The question is at which biaxial strain in the (001) plane the band gap of CaCl2 (fluorite) reaches 4.698 eV, within 0.008 eV. I answered it with PBEsol calculations in Elk 10.4.9. The settings available to me are 0, +1, +2 and +3 %, and nothing in between.

At +2 %, the first result is 4.593 eV. The value is below the target. With a single run the direction is unclear, so I tried 0 %. That gives 4.696 eV. That result meets the target within the tolerance. No further runs are needed.